# Determination of the pressure that gives ZrHfPb2O6 (P4/mmm) a specified lattice parameter c

To establish the pressure that gives ZrHfPb2O6 (P4/mmm) a lattice parameter c of 4.098 Å, within 0.004 Å, a series of PBE calculations is run in ABINIT. Calculations are available only at 0, 3, 6 and 9 GPa.

The first run, at 0 GPa, gives 4.170 Å. Because pressure usually shortens the lattice parameters, a value that is too high points to 3 GPa as the next setting. This run gives 4.145 Å.

A straight line through the two most recent results suggests the target near 8.6 GPa. The closest available setting is at 9 GPa, and there the value is 4.100 Å. This lies within the tolerance, and no further runs are required.

The runs described above are listed below in the order in which they were carried out.

```
pressure (GPa)  c (Å)
0               4.170
3               4.145
9               4.100
```